## The hunt through crystals that contain silver for a given basal-plane phonon-limited resistivity at 300 K

Among 9 crystals that contain silver, we look for one whose basal-plane phonon-limited resistivity at 300 K is 9.26 μΩ cm, give or take 1.00 μΩ cm, using PBEsol in the unnamed plane-wave code to calculate one candidate after another.

The following table lists the Fermi velocity of the candidates, known from earlier calculations.

| candidate | mean Fermi velocity (×10⁵ m/s) |
|---|---|
| TiAlAg2 (P4mm) | 3.9 |
| Al2CuAg (P3m1) | 8.6 |
| Ti2AlAg (P3m1) | 2.6 |
| TiAlAg (I4mm) | 3.8 |
| CuAg (WC type) | 11.0 |
| AgAu3 (I4/mmm) | 12.2 |
| AgPd (WC type) | 6.8 |
| TiCuAg (P3m1) | 3.4 |
| TaAlCuAg (P4mm) | 6.5 |

Within crystals that contain silver, earlier results link a higher Fermi velocity to a lower basal-plane phonon-limited resistivity at 300 K in most cases. That link steers the choice.

The first candidate is TiAlAg, with a basal-plane phonon-limited resistivity at 300 K of 13.76 μΩ cm.

The value is above the target, so the next choice is TiAlAg2, with a higher Fermi velocity of 3.9 ×10⁵ m/s, and it gives 15.83 μΩ cm.

Against the rule of thumb, TiAlAg2 takes us further from the target. The Fermi velocity is evidently not the only thing that counts, and the search continues. Since the result is too high, the search turns to TaAlCuAg, whose Fermi velocity is higher at 6.5 ×10⁵ m/s. Its result is 9.33 μΩ cm.

This crystal meets the target, and the search stops here.